The minimum direct gap of NaSrP (P-62m) as a function of biaxial strain in the (0001) plane

The aim is to find, by calculation with PBE in VASP, the biaxial strain in the (0001) plane for which the minimum direct gap of NaSrP (P-62m) equals 1.132 eV within 0.009 eV. Calculations are available at -1, -0.5, 0, +0.5 and +1 % and at no other settings.

We begin at 0 %, where the calculation yields 1.239 eV.

The value exceeds the target, but one run alone does not reveal which way the setting should change. A second run at +1 % gives 1.131 eV.

This lies within the tolerance of the target, and the search ends after two runs.